The task is to find, among 16 crystals that contain oxygen, one with a band gap of 1.946 eV, within 0.300 eV. Candidates are calculated one by one with DSH in VASP. The geometries come from an earlier relaxation with HSE06. Candidates and their known mean atomic mass:

```
candidate             structure  mean atomic mass (u)
Ca2SiO4                  I4/mmm                 24.61
SrPbO2                    P-3m1                 81.70
HfSiO4                 I4_1/amd                 45.10
ZnSnO3                      R3c                 46.42
Li6PIO5                   F-43m                 21.50
Ba2ZrO4                  I4/mmm                 61.41
Sr2Cu2SeOF2                P4mm                 54.41
SiGe2SnO8                  Immm                 35.00
LaAlO3         cubic perovskite                 42.78
Hf2SiSnO8                  Immm                 52.65
In2O3                      R-3c                 55.53
Sr4Cu4Se2SOF4              I4mm                 55.42
Ca2ZrO4                  I4/mmm                 33.63
BiFeO3                      R3c                 62.56
SnSiO4                    F-43m                 35.13
Li6PBrO5                  F-43m                 17.89
```

Earlier results for crystals that contain oxygen show a trend. Those with a higher mean atomic mass mostly have a smaller band gap. This guides the choice.

Start with Ba2ZrO4. Result: 5.853 eV.

Too high. Next comes a crystal with a higher mean atomic mass, SrPbO2 (81.70 u). Result: 2.114 eV.

The tolerance is met, so this is the crystal we wanted.